The target was a bulk modulus of 89.3 GPa for GaAlAs2 (P-4m2), within 0.7 GPa, reached by varying the share of As replaced by P. The calculations used r2SCAN in the unnamed plane-wave code. Runs were possible only at 0, 25, 50, 75 and 100 %.

The search started at 25 %, which gave 77.7 GPa. The value was below the target. With a single run the direction was unknown, so a second run followed at 0 %, giving 74.2 GPa. The value went the wrong way. The run at 50 %, on the other side, gave 81.4 GPa. The value approached the target without reaching it, so 75 % was tried next. It returned 85.2 GPa. The direction was right, the step too small. The next run, at 100 %, gave 89.1 GPa. As this lay within the tolerance, the search stopped here, having used five runs.